The question is this. At which biaxial strain in the (001) plane does the strain normal to the plane of Si2GeN4 (P2_1/m) reach 1.47 %, within 0.10 %? We answer it with calculations using PBE in Quantum ESPRESSO 7.5. The choice is restricted. Runs are possible at -2, -1, +1 and +2 %, and not at values in between.

We start at +2 %. The result is −1.45 %. Here the result is too low. Since a crystal that is stretched in a plane usually gets thinner across it, we can tell where to look rather than guess. The next run uses −1 %, and it yields 0.73 %.

The last two runs define a straight line. It meets the target at about −2.0 %, so we take the nearest setting, −2 %. The result is 1.45 %. We are now within the tolerance, and the search is complete.